## Adjusting thickness of a film with (110) faces to reach a set band gap for Ca3BN3 (P4/mmm)

Objective: a band gap of 0.70 eV ± 0.01 eV for Ca3BN3 (P4/mmm), reached by adjusting the thickness of a film with (110) faces. Method: PBEsol, run in Quantum ESPRESSO. The search is confined to 5, 7.5, 10 and 12.5 Å, since runs are possible at these settings only.

The initial calculation is made at 5 Å and returns 0.92 eV. Setting 7.5 Å was chosen next. The first run, at the end of the available range, had given a value above the target, which leaves only settings on one side. The run with 7.5 Å gives 0.85 eV.

The last step went the right way but not far enough. The next run, at 12.5 Å, gives 0.69 eV. That meets the target of 0.70 eV within the set tolerance, so no further runs are needed.